**Selecting one of the crystals of space group Pmma by its mean nearest-neighbour distance**

Which of 11 crystals of space group Pmma has a mean nearest-neighbour distance of 3.0826 Å, within 0.0400 Å? We calculate the mean nearest-neighbour distance with r2SCAN in the unnamed plane-wave code, one candidate at a time.

The table below gives the mean atomic mass of all candidates. These values are known beforehand.

| candidate | mean atomic mass (u) |
|---|---|
| AlCu | 45.26 |
| YTaO4 | 55.64 |
| MgZn | 44.84 |
| InCu3O2 | 56.24 |
| LuYAl2O6 | 41.38 |
| AuTe2I | 144.77 |
| SnSb | 120.23 |
| VCrB4 | 24.36 |
| Co2CuGe2 | 65.33 |
| ZrHfSiGe | 92.61 |
| MnFe3 | 55.62 |

In crystals of space group Pmma, mean atomic mass and mean nearest-neighbour distance mostly rise together: a higher mean atomic mass goes with a larger mean nearest-neighbour distance. Earlier results show this, and we use it here. The first candidate is Co2CuGe2. Its mean nearest-neighbour distance comes out at 2.3911 Å. Since the result is too low, we choose a crystal with a higher mean atomic mass. This is SnSb, at 120.23 u. Its result is 3.0820 Å. The result is within the tolerance of the target. We have found the crystal.